Goal: find the share of Zr replaced by Ti at which ZrZnN2 (P3m1) has a volume per atom of 11.69 Å³, within 0.08 Å³. We use PET-OMat-S+D3(BJ) calculations in UPET. The data set covers 0, 33.3, 66.7 and 100 % and no other settings.

The search begins at 0 %, with a result of 12.22 Å³. The first run used a setting at one end of the range. Its result was too high. Only settings on one side are left. The next run uses 33.3 % and gives 11.72 Å³. That is within the tolerance. In total the search took two runs.